Finding the biaxial strain in the (001) plane that gives TiAlPd4I2 (Imm2) a target density

At which biaxial strain in the (001) plane does the density of TiAlPd4I2 (Imm2) reach 7.772 g/cm³, within 0.008 g/cm³? I answer this with PBE+D3(BJ) calculations in VASP 6.6.1. Runs were possible only at -1.2, 0, +1.2 and +2.4 %, so the answer is limited to these settings.

Starting at 0 %, I get 7.831 g/cm³.

Because stretching a crystal usually lowers its density and the current value is too high, the next setting to try is +1.2 %. It gives 7.772 g/cm³. This result is within the tolerance, which ends the search after two runs.